**The thickness of a film with (11-20) faces at which AlInSbAs (P3m1) reaches a given ionisation energy**

The target is an ionisation energy of 4.993 eV for AlInSbAs (P3m1), within 0.009 eV. The setting to vary is the thickness of a film with (11-20) faces. Each run uses PBEsol in VASP. Runs are possible only at 6.5, 8.6, 10.8 and 13 Å.

First run: 13 Å. Result: 4.921 eV. The first run sat at an end of the range. Its value was too low. So only the settings on one side are left. We try 10.8 Å next and get 4.992 eV. That is close enough. The search took two runs.